We look for the biaxial strain in the (001) plane that brings the minimum direct gap of BaZr2PbO6 (Pmm2) to 3.476 eV, with a tolerance of 0.020 eV, using LDA calculations in Quantum ESPRESSO. The set of available settings is limited to -3, -1.5, 0, +1.5 and +3 %.

We start at 0 %, which gives 3.598 eV. That value is too high, but a single run does not show in which direction to move. A second run at -1.5 % gives 3.711 eV. A linear estimate from the last two runs puts the target at about +1.6 %. The nearest setting we can use is +1.5 %, giving 3.465 eV. The target of 3.476 eV is met within the tolerance, and the search ends here.